Suppose we want the pressure of PbTe (zinc blende) to be −0.5 GPa, give or take 0.1 GPa. What volume per atom is needed? Calculations with PBEsol, using VASP, will tell us. You cannot pick any setting you like, though. A run can be carried out at 33.641, 44.898, 46.784, 47.704, 48.208, 48.288, 48.64 and 49.326 Å³ only.

The first run, at 44.898 Å³, gives 1.2 GPa.

At the moment the value is too high. It helps to recall that a smaller volume means a higher pressure. Following this, we choose 48.208 Å³, and the result is −0.8 GPa.

Using a linear estimate based on the last two runs, the target should lie at about 47.712 Å³. We try 47.704 Å³, the nearest available setting, which gives −0.5 GPa.

This is near enough to −0.5 GPa, so we stop after three runs.

For reference, here are all of the runs from this example, in the order we made them.

| volume per atom (Å³) | pressure (GPa) |
|---|---|
| 44.898 | 1.2 |
| 48.208 | −0.8 |
| 47.704 | −0.5 |